# Finding the pressure that gives SnPbO3 (cubic perovskite) a set mean nearest-neighbour distance

At which pressure does the mean nearest-neighbour distance of SnPbO3 (cubic perovskite) come to 2.190 Å, within 0.001 Å? We find out with PBEsol in GPAW 26.7.0. We can run the calculation only at 0, 2.5, 5 and 7.5 GPa.

The search starts at 5 GPa, with a result of 2.181 Å. Physics points the way here: pressure usually brings the atoms closer together. With the value too low, we pick 2.5 GPa. The result is 2.191 Å. This is close enough. We end the search here. The runs bracket the target. Interpolation places exactly 2.190 Å near 2.75 GPa.